Which of 11 films that contain aluminium has a band gap of 1.75 eV, within 0.07 eV? The band gap is calculated for one candidate at a time with LDA in CP2K. For each candidate, earlier calculations provide the mean nearest-neighbour distance:

| candidate | crystal structure | film | mean nearest-neighbour distance (Å) |
|---|---|---|---|
| Al2PN(11-20) | P3m1 | 5.2 Å | 1.9471 |
| AlGaSbAs(11-20) | R3m | 4.1 Å | 2.4373 |
| AlIn2SbP2(010) | Imm2 | 6.4 Å | 2.5112 |
| Al2GaNi2(11-20) | P3m1 | 8.0 Å | 2.3573 |
| Al2Ni3Cu(110) | – | 12 Å, Cu at the surface | 2.3750 |
| AlAgSe2(110) | I-42d | 6.3 Å | 2.3901 |
| Al2In(11-20) | CdI2 type | 4.5 Å | 2.8855 |
| Al2Ni(10-10) | P-3m1 | 12.0 Å | 2.3641 |
| AlB2N3(010) | Cm | 4.0 Å | 1.5299 |
| ScZnAlO4(11-20) | R3m | 6.5 Å | 1.8597 |
| Al2In2BAs5(010) | Cm | 4.0 Å | 2.2696 |

Guiding the choice is a trend seen in earlier results for films that contain aluminium: a larger mean nearest-neighbour distance mostly goes with a smaller band gap.

A first calculation, for Al2Ni3Cu(110), yields a band gap of 0.00 eV. This is too low, so a crystal with a smaller mean nearest-neighbour distance comes next: ScZnAlO4(11-20), whose mean nearest-neighbour distance is 1.8597 Å. It gives 2.66 eV. Next is Al2PN(11-20), with a mean nearest-neighbour distance of 1.9471 Å, closest among the remaining candidates to the estimate of 2.0360 Å from a straight line through the last two results. It gives 1.40 eV. Search outcome: the results so far and the rule guiding the search indicate that the wanted crystal should have a mean nearest-neighbour distance between 1.8597 Å and 1.9471 Å. None of the untried candidates falls in that range. The closest value found was that of Al2PN(11-20), at 1.40 eV, after three runs.